# Adjusting share of Pt replaced by Pd to obtain a given shear modulus for PtS (P4_2/mmc)

This section determines the share of Pt replaced by Pd at which PtS (P4_2/mmc) attains a shear modulus of 23.26 GPa, within 0.70 GPa, using PBEsol calculations carried out in VASP 6.6.1. Calculations are available at 0, 25, 50, 75 and 100 % and at no other settings.

Starting at 50 % gives a value of 26.45 GPa. The value exceeds the target, but one run alone does not reveal which way the setting should change. A second run at 100 % gives 20.14 GPa.

Drawing a straight line through the two latest points, one expects the target at roughly 75 %. At 75 %, the nearest setting available, the calculation gives 23.28 GPa. Here the result agrees with the target of 23.26 GPa to within the tolerance, and the search closes after three runs.